Finding the strain along [110] under uniaxial stress at which BaIn2 (P4/nmm) reaches a set density

Aim of these runs: find the strain along [110] under uniaxial stress at which the density of BaIn2 (P4/nmm) comes to 6.193 g/cm³ within 0.008 g/cm³. Method: PBEsol, program: VASP. The settings available to me are -4.5, -3, -1.5 and 0 %, and no others.

The first setting I try is 0 %. Result: 6.080 g/cm³. Stretching a crystal usually lowers its density. With the current value too low, that points me to -3 %, and the run there gives 6.188 g/cm³. The result matches the target of 6.193 g/cm³ closely enough, so I end the search.